The task is to find the share of Ta replaced by V at which Ta5NbC3 (Cm) has a lattice parameter c of 4.9127 Å, within 0.0030 Å. The calculations are carried out with PBEsol in the unnamed plane-wave code. The runs are restricted to 0, 5, 10 and 20 %, and no other settings can be used.

Starting at 10 %, we obtain 4.9017 Å.

This is too low. With only one run it is not clear which way to go, so a second run is made at 5 %. It gives 4.9133 Å.

This is within the tolerance, so the search stops here.

Interpolated between the runs, the value of exactly 4.9127 Å lies at about 5.26 %.